The goal is a minimum direct gap of 0.80 eV, with a tolerance of 0.10 eV. We go through 13 crystals that contain silicon one at a time and calculate the minimum direct gap with WC in FLEUR. A relaxation with r2SCAN precedes these calculations and supplies the crystal structures.

We already know the mean atomic mass of each candidate. The values follow.

```
candidate   structure  mean atomic mass (u)
CrSi2          P6_222                    36
Mg4SiSnO8       F-43m                    27
MgSiAsP    I2_12_12_1                    40
Si3N4          P6_3/m                    20
CdSiAs2         I-42d                    73
Si3Ge            P2/m                    39
TiSi2GeO8        Immm                    25
SiC            P6_3mc                    20
Si5Ge           P-3m1                    36
Si3As4          P-43m                    55
LuSiO            R-3m                    73
Hf3SiO8          Immm                    58
SiGe3O8          C2/m                    31
```

Earlier results for crystals that contain silicon show that those with a higher mean atomic mass mostly have a smaller minimum direct gap. This guides the choice of the next candidate.

The search begins with SiC. Its minimum direct gap comes out at 3.06 eV.

The result lies above the target. We move to a higher mean atomic mass and take Si3As4 (55 u), which yields 0.54 eV.

This is too low, so the next candidate has a lower mean atomic mass: MgSiAsP, at 40 u. It gives 1.16 eV.

The search closes without a result after three runs. To reach 0.80 eV, the crystal needs mean atomic mass between 40 u and 55 u, according to the results so far and the search rule. The untried candidates all fall outside that range. Of the computed crystals, Si3As4 gives the closest value, 0.54 eV.